# Finding the biaxial strain in the (0001) plane at which SrCu5 (P6/mmm) has the desired mean nearest-neighbour distance

At what biaxial strain in the (0001) plane does the mean nearest-neighbour distance of SrCu5 (P6/mmm) reach 2.593 Å, within 0.001 Å? This is determined by calculations with r2SCAN in GPAW. Runs can be carried out at the following settings only: 0, +1.5, +3 and +4.5 %.

The initial run at 0 % gives a value of 2.590 Å. The value obtained is too low. Physically, stretching a crystal usually moves its atoms apart. The search accordingly proceeds to +3 %, with a result of 2.595 Å. From a straight line through the last two points, about +1.8 % is expected to meet the target. The nearest setting is +1.5 %, and it gives 2.593 Å. Since this is within the tolerance, the search is closed, having taken three runs in total.